# On the Debye temperature of crystals of space group Amm2 and the search for a target value

The aim is to find, among 12 crystals of space group Amm2, a crystal whose Debye temperature equals 619.52 K to within 10.00 K. Candidates are evaluated successively by MACE-MPA-0 calculations with MACE.

The volume per atom of each candidate, known from earlier calculations, is listed below.

| candidate | volume per atom (Å³) |
|---|---|
| Zn3CdSeS3 | 22.5 |
| CsRbCa2Y2Te6 | 40.7 |
| TiTaNb2Ru4 | 15.8 |
| Al3CoNi4Si2 | 11.5 |
| WMo5C6 | 10.3 |
| Cu6BiSbTe8 | 29.2 |
| Ti2Co5Ir | 12.3 |
| Co7Rh | 11.4 |
| La2Al4Ag3Au3 | 20.2 |
| Ti3Al2Ni2Cu3 | 13.8 |
| Co5NiSi3 | 11.2 |
| MgHf4ZnO10 | 13.7 |

As earlier results for crystals of space group Amm2 show, candidates whose volume per atom is larger usually have a Debye temperature that is lower. The search is steered by this trend. The search starts with La2Al4Ag3Au3, which gives 263.07 K. With the result too low, WMo5C6 is selected for its smaller volume per atom (10.3 Å³). Its calculated value is 622.73 K. With this result, the desired crystal has been found after two runs in total.